### Finding the pressure at which ScAlIn4N6 (P3m1) has the lattice parameter c we want

The goal is a lattice parameter c of 16.3791 Å for ScAlIn4N6 (P3m1), within 0.0300 Å. We look for the pressure that gives it. The runs use PBEsol in the unnamed plane-wave code. Nothing between the listed points is computed. The available settings are 0, 5, 10, 15 and 20 GPa.

The first run is at 0 GPa. It gives 16.7192 Å.

Right now we are too high. From physics, pressure usually shortens the lattice parameters. So the next run should use 10 GPa. That run gives 16.3926 Å.

This meets the target 16.3791 Å within the tolerance. No more runs are needed.